Finding the biaxial strain in the (0001) plane that gives SiGeSn3 (R3m) a target density

The question here is at which biaxial strain in the (0001) plane the density of SiGeSn3 (R3m) reaches 5.050 g/cm³, within 0.010 g/cm³, and we answer it with PBE calculations in VASP. Because runs can only be done at -3, -2, -1 and 0 %, the question has to be settled at one of these settings.

A first run at -2 % comes out at 5.133 g/cm³. Our current value is too high. Physics points the way here: stretching a crystal usually lowers its density. Following that, we moved to 0 % and obtained 4.982 g/cm³.

Drawing a straight line through the last two results puts the target near -0.9 %, so we run at -1 %, the closest setting available, and get 5.053 g/cm³. The run at -1 % gives 5.053 g/cm³, which meets the target of 5.050 g/cm³. In total, three runs were needed.